**Selecting from crystals that contain bismuth by minimum direct gap**

We calculate the minimum direct gap of 10 crystals that contain bismuth one after another, with LDA in ABINIT, until one lands within 0.07 eV of 1.59 eV. The geometries are those relaxed beforehand with PBEsol.

The mean atomic mass of every candidate is already known:

```
candidate	structure	mean atomic mass (u)
ScBiSeO2	I4mm	73.0
Ba2BiAsO6	Fm-3m	65.5
NbPb2BiO6	Pmm2	81.2
AgBiS2	R-3m	95.2
Ba2BiSbO6	R-3	70.1
VFeBi	half-Heusler	105.3
Al2GaBiO6	Pm	42.9
Rb2KBiF6	Fm-3m	53.3
ScBiTeO2	I4mm	82.7
NaBiS2	I4_1/amd	74.0
```

Earlier results for crystals that contain bismuth show a trend: as the mean atomic mass grows, the minimum direct gap mostly falls. This trend steers the choice of the next candidate.

The candidate ScBiSeO2 goes first and gives 1.92 eV. The value is too high. Next comes NbPb2BiO6, with a higher mean atomic mass of 81.2 u, and it gives 1.59 eV. This crystal is the one the search looks for, and the search ends after two runs.